Among 10 crystals of space group P2/m, we looked for a crystal whose formation energy came to -0.2712 eV/atom, to within 0.0300 eV/atom, running r2SCAN in GPAW for one candidate at a time. From earlier calculations we already had the volume per atom of each candidate, listed below.

| candidate | volume per atom (Å³) |
|---|---|
| Al6Cu2Ir | 16.4 |
| TiNbC2 | 10.7 |
| VWCN | 9.5 |
| Sc2AlIn3N6 | 11.5 |
| Ti3Ta2NbC6 | 10.7 |
| Nb2NiPt | 15.3 |
| NiIrRu2Si8 | 14.6 |
| LiZnGa2 | 15.6 |
| NbCuBr2F | 20.6 |
| CoNiAu2Sn4 | 19.4 |

Earlier work on crystals of space group P2/m had shown that a larger volume per atom mostly meant a higher formation energy, so we chose accordingly.

We picked Sc2AlIn3N6 to start with, and it came out at -0.8052 eV/atom.

It was too low, so we went for a crystal with a larger volume per atom. That was Al6Cu2Ir, at 16.4 Å³, and it came out at -0.2876 eV/atom.

This was the crystal we wanted, so we stopped there.